**The minimum direct gap of crystals that contain germanium and a search for a set value**

Among 15 crystals that contain germanium, we search for a minimum direct gap of 2.407 eV, with a tolerance of 0.100 eV. The minimum direct gap is calculated for one candidate after another, with PBEsol in GPAW 26.7.0. The relaxation of the structures was done beforehand, with PBE. The table below gives the known mean atomic mass of every candidate.

| candidate | mean atomic mass (u) |
|---|---|
| Ru4Si3Ge (R3) | 70 |
| ZrGeO4 (Pmmm) | 38 |
| ScNbGe2O6 (Amm2) | 38 |
| ZnGeO3 (Ibam) | 37 |
| MgCdGe2O4 (Pm) | 43 |
| Hf3Ge3N8 (R3) | 62 |
| TiBe2GeO6 (R3) | 23 |
| Si3Ge (Pmma) | 39 |
| Si7GeC8 (P3m1) | 23 |
| WSiGeO6 (P2) | 42 |
| Sc2GeTe2Se2 (Imm2) | 82 |
| TiZn2GeO6 (R3) | 35 |
| GeSnO4 (I4_1/a) | 43 |
| Ge3Sn3N8 (R3) | 49 |
| HfSi3GeSnN8 (Pm) | 40 |

For crystals that contain germanium, earlier results show that the mean atomic mass and the minimum direct gap mostly move in opposite ways. So a higher mean atomic mass points to a smaller minimum direct gap. I chose candidates with this in mind.

1. The search begins with Si7GeC8. Its minimum direct gap is 3.218 eV.
2. That value is too high. We move to a higher mean atomic mass and take TiZn2GeO6, whose mean atomic mass is 35 u. The result is 2.701 eV.
3. A straight line through the last two results puts the target at a mean atomic mass of about 42 u. Of the crystals left, WSiGeO6 comes closest, at 42 u. It gives 0.796 eV.
4. Fitting a straight line to the last two results, we expect the target at a mean atomic mass of about 36 u. The best match left is ZnGeO3, with 37 u. This gives 2.271 eV.

After four runs, the search did not find the wanted crystal. Its mean atomic mass should lie between 35 u and 37 u, given the search rule and the results so far. We have no untried candidate with a mean atomic mass in that range. Of the crystals we tried, ZnGeO3 came closest, with 2.271 eV.